A step-by-step screen of crystals of space group C2/m for a wanted band gap

Our question is which of 9 crystals of space group C2/m has a band gap of 0.71 eV, allowing a tolerance of 0.10 eV. We calculate the band gap with HSEsol in the unnamed plane-wave code, one candidate after another. Before these calculations, the crystal structures had already been relaxed with a different method, PBE.

For each candidate the mean atomic mass is known in advance, as the following table shows.

```
candidate   mean atomic mass (u)
Ga2O3                      37.49
GdGa3O6                    46.24
Sc3Ga2InN6                 39.43
Al2O3                      20.39
Y2ScAl3N6                  32.31
SiGe3                      61.49
ScAl3Ga2N6                 29.12
AlIn6N7                    58.14
In2O3                      55.53
```

For crystals of space group C2/m, earlier results suggest that a higher mean atomic mass usually goes together with a smaller band gap. This gives us a useful hint about which candidate to try next.

Our first choice is Ga2O3. Its band gap turns out to be 3.69 eV.

Since the result is too high, the next candidate should have a higher mean atomic mass. SiGe3, at 61.49 u, gives 0.69 eV.

So this is the crystal we were looking for, with a result close enough to 0.71 eV. The search took two runs.